I searched 15 crystals that contain palladium for a longitudinal speed of sound of 4.77 km/s, allowing 0.10 km/s either way, calculating one candidate at a time with PET-OMat-S in UPET. From earlier calculations I already have the volume per atom of every candidate. They are listed here:

| candidate | structure | volume per atom (Å³) |
|---|---|---|
| Co3NiPd2O6 | C2/m | 10.4 |
| HgPdPb4 | I422 | 27.4 |
| Co7Pd | Fmmm | 11.5 |
| Co4Pd | I4/mmm | 11.8 |
| FeCo2Pd | P-6m2 | 12.3 |
| CoPdSiGe | P4mm | 13.7 |
| Mn6FePd | Pm-3 | 11.6 |
| NiPdGe | P3m1 | 14.1 |
| Cr2CoPd | P4/mmm | 12.2 |
| ZrPdTe2S2 | P2/m | 24.2 |
| PdPb | NiAs type | 22.8 |
| NiPd | P3m1 | 13.2 |
| NiPdIr2Ge4 | Pm | 15.6 |
| CoPdPt | P3m1 | 14.2 |
| MnFe6PdPt2 | P4mm | 13.0 |

Earlier results show that, among crystals that contain palladium, a larger volume per atom mostly goes with a lower longitudinal speed of sound. This guided which candidate I tried next.

First I calculated CoPdPt and got 4.55 km/s. To bring the value up, I turned to a crystal with a smaller volume per atom. That was MnFe6PdPt2, at 13.0 Å³, which gave 4.82 km/s. That is the crystal I was looking for: MnFe6PdPt2, with 4.82 km/s, found in two runs.